**The thickness of a film with (010) faces at which MgZn2O3 (Imm2) reaches the wanted band gap**

The band gap of MgZn2O3 (Imm2) should come to 2.118 eV, within 0.010 eV. I searched for the thickness of a film with (010) faces that does this, using r2SCAN in the unnamed plane-wave code. The calculations can only be done at 4.9, 9.8, 14.7 and 19.6 Å, so those are the values to pick from.

I began with a run at 19.6 Å. It came out at 2.043 eV.

Since the first setting sits at the edge of the range and fell short, only one direction is open. I ran 14.7 Å next. The result is 2.114 eV.

This lies within the tolerance of the target. The search took two runs.